To determine the biaxial strain in the (001) plane that gives NbSiAs (P4/nmm) a mean nearest-neighbour distance of 2.6467 Å (within 0.0030 Å), I performed calculations with MACE-MPA-0 in MACE. Calculations are available only at the following settings: -2, -1, 0, +1 and +2 %.

At 0 %, the starting point, the result is 2.6324 Å. It is known that stretching a crystal usually moves its atoms apart. With the current value too low, this points me towards +1 %, where the result is 2.6469 Å. That is close enough to 2.6467 Å, and the search is complete.